### Solution: the biaxial strain in the (0001) plane needed for a given mean nearest-neighbour distance of MgZnO2 (P3m1)

We look for the biaxial strain in the (0001) plane that brings the mean nearest-neighbour distance of MgZnO2 (P3m1) to 2.003 Å, allowing a deviation of 0.001 Å. Each run uses PBE in VASP. Only the settings -1, 0, +1 and +2 % are available for the runs, so the answer has to be one of these.

The first run, at 0 %, gives 1.996 Å. The value so far is too low. Since stretching a crystal usually moves its atoms apart, the next setting to try is +1 %, which gives 2.003 Å. That result is close enough to 2.003 Å, and the search stops after two runs.